Question: at what shear strain between [110] and [001] is the band gap of BP (zinc blende) equal to 1.859 eV, within 0.020 eV? Method: HSE06 calculations with the unnamed plane-wave code. Keep in mind that runs can be done at 0, +1.5, +3 and +4.5 % and nowhere in between.

The search begins at 0 %, which gives 1.946 eV. The first result, taken at an end of the range, was too high. That leaves settings on one side only, so we go on with +3 %, which yields 1.762 eV. Draw a straight line through the last two results: it hits the target near +1.4 %. The nearest setting we can use is +1.5 %, and it gives 1.867 eV. This meets the target of 1.859 eV: +1.5 % gives 1.867 eV, and the search ends after three runs.